For Al2Ga4As3P3 (Cm), the strain along [010] under uniaxial stress is varied until the mean nearest-neighbour distance equals 2.416 Å within 0.001 Å. All runs use PBE in VASP. Calculations are possible at 0, +1, +2 and +3 % and at no other setting.

At 0 %, the first result is 2.410 Å.

The value so far is too low. Since stretching a crystal usually moves its atoms apart, +2 % was run next. It gave 2.415 Å.

With this, the target of 2.416 Å is matched within the tolerance. The search ends here.